A worked search: band gap across crystals that contain germanium

Which crystal should we pick? The candidates are 11 crystals that contain germanium. The goal is a band gap of 2.106 eV, within 0.100 eV. We compute the band gap of each candidate separately, with HSEsol in the unnamed plane-wave code. Before these calculations, each structure was relaxed with r2SCAN.

We already know the mean atomic mass for every candidate. Here it is:

| candidate | structure | mean atomic mass (u) |
|---|---|---|
| Zr2GeO6 | P-3m1 | 39 |
| Si7GeSn2 | Cm | 51 |
| HfGe2N4 | R3m | 54 |
| VMo4Si2Ge | I4/mcm | 70 |
| Y2SiGeO7 | Cm | 36 |
| Ge4TeSe2S5 | Cm | 61 |
| HgGeSnO | R3m | 102 |
| Ni2GeO4F2 | Pnma | 32 |
| Ge2SnN4 | R3m | 46 |
| CdGeAs2 | I-42d | 84 |
| Ge2SiN4 | R3m | 33 |

Among crystals that contain germanium, a higher mean atomic mass mostly goes with a smaller band gap. This guides our choice.

First up: Zr2GeO6. We get a band gap of 3.605 eV. Too high, so the next pick has a higher mean atomic mass. That is HfGe2N4, at 54 u, and it comes out at 2.175 eV. That is our crystal. In total we made two runs.